Among 12 films with (110) faces, one with an electron affinity of 5.2 eV, within 0.1 eV, was sought. Each candidate was calculated in turn with LDA in CP2K. Relaxed structures were taken from prior r2SCAN calculations. The table below lists the band gap of the candidates, taken from earlier calculations.

| candidate | crystal structure | film | band gap (eV) |
|---|---|---|---|
| ZnO(110) | zinc blende | 11.3 Å | 1.1 |
| AlN(110) | zinc blende | 13.9 Å | 2.6 |
| ZnS(110) | zinc blende | 9.5 Å | 2.2 |
| Zn2CdS3(110) | Cmc2_1 | 11.7 Å | 1.9 |
| Na3BrCl2(110) | I4/mmm | 11.4 Å | 4.5 |
| BSbO4(110) | I4_1/amd | 4.4 Å | 1.4 |
| ZnSiP2(110) | I-42d | 7.6 Å | 0.9 |
| Ga2InP3(110) | Cmc2_1 | 3.9 Å | 2.1 |
| InAgS2(110) | Pna2_1 | 10.6 Å | 0.6 |
| SiGe(110) | Imm2 | 3.4 Å, H-capped | 1.8 |
| CuInS2(110) | I-42d | 5.8 Å | 0.9 |
| AlCuS2(110) | I-42d | 7.4 Å | 1.8 |

Earlier results for films with (110) faces showed that those with a larger band gap mostly had a smaller electron affinity. This guided the choice of candidates.

The first calculation, for ZnSiP2(110), gave an electron affinity of 4.8 eV.

This was too low, so a crystal with a smaller band gap came next: InAgS2(110), with a band gap of 0.6 eV. It gave 5.3 eV.

This was the crystal that had been looked for, and the search ended after two runs.